I wanted to know at which biaxial strain in the (0001) plane the Fermi velocity of WMo2 (CdI2 type) reaches 7.14 ×10⁵ m/s, within 0.03 ×10⁵ m/s. I answered this with calculations using PBEsol in VASP. My runs can be set up at 0, +1.2, +2.4 and +3.6 % and nowhere else.

My first run was at 0 %, and the result is 7.58 ×10⁵ m/s.

My first run used a setting at one end of the range, and its value came out too high. That leaves only the settings on one side, so I ran +2.4 % next. It gives 7.13 ×10⁵ m/s. This is within the tolerance, so I ended the search here.